## Determination of the pressure that yields a target c-axis Drude plasma energy in YGa2 (P6/mmm)

Using the unnamed code at the PBEsol level, we search for the pressure at which the c-axis Drude plasma energy of YGa2 (P6/mmm) equals 4.150 eV within 0.020 eV. The available runs are restricted to settings of 0, 1, 2 and 4 GPa.

The first run, at 0 GPa, gives 4.266 eV. A result that is too high at the outermost setting leaves only one direction open. The subsequent run therefore used 2 GPa, for which the value was 4.194 eV. A linear estimate based on the last two runs places the target near 3.2 GPa. The closest available setting is 4 GPa, which yields 4.072 eV. No available setting meets the target of 4.150 eV within the tolerance. The adjacent settings 2 GPa and 4 GPa bracket it, and the nearer result is that of 2 GPa, namely 4.194 eV. A straight line between the two results would reach the target near 2.7 GPa.